**Search over biaxial strain in the (0001) plane for a target density of TiCdAsP (R3m)**

Target: a density of 4.554 g/cm³ (within 0.004 g/cm³) for TiCdAsP (R3m). The biaxial strain in the (0001) plane is varied and each setting is calculated with PBEsol in VASP. Calculations are available only at -2, -1, 0, +1 and +2 %.

The first run, at -1 %, gives 4.596 g/cm³. The last result is too high. As stretching a crystal usually lowers its density, the next candidate is +1 %, whose run gives 4.556 g/cm³. The run at +1 % gives 4.556 g/cm³, which meets the target of 4.554 g/cm³.